We search 9 films with (001) faces for a crystal with an ionisation energy of 9.3 eV, accepting deviations up to 0.2 eV. Each candidate is calculated separately with HSE06@PBE in GPAW. As a preliminary step, the crystal structures had been relaxed with PBE, and these structures were then used unchanged.

The table below gives, for each candidate, the band gap obtained in earlier calculations.

```
candidate     crystal structure    film  band gap (eV)
Ba2HfO4(001)             I4/mmm  13.5 Å           3.98
YN(001)               rock salt   4.9 Å           1.81
RbH(001)              rock salt   6.0 Å           3.63
MgC2(001)                I4/mmm  11.3 Å           3.66
BaS(001)              rock salt   9.6 Å           3.11
AgCl(001)             rock salt  16.9 Å           2.51
NaF(001)              rock salt  11.7 Å           7.68
ZnWO4(001)                 P2/c   7.5 Å           4.56
SiO2(001)              P4_2/mnm   5.4 Å           6.03
```

For films with (001) faces, earlier results indicate that a larger band gap mostly comes with a higher ionisation energy, so the next candidate is picked accordingly.

The search starts with BaS(001), whose ionisation energy is calculated to be 4.9 eV.

Because the last result is too low, we move to SiO2(001), whose band gap of 6.03 eV is larger. The calculation yields 9.3 eV.

That agrees with the target of 9.3 eV closely enough, so this is the crystal in question, and the search stops.